### How to find the thickness of a film with (110) faces that gives MnAlCo2 (Heusler) a wanted density of states near the Fermi level

At which thickness of a film with (110) faces does the density of states near the Fermi level of MnAlCo2 (Heusler) reach 0.234 states/eV per atom, within 0.001 states/eV per atom? We answer this with calculations using HSE06 in the unnamed code. The geometry of each crystal comes from an earlier relaxation with PBEsol, a separate method. Runs are available at 4, 6, 8 and 9.9 Å and at no other settings.

A first calculation at 9.9 Å yields 0.225 states/eV per atom.

The value from the first run, made at the end of the range, is too low. The remaining settings all lie on one side, so 6 Å comes next. It yields 0.234 states/eV per atom. That is within the tolerance, and no further runs are needed.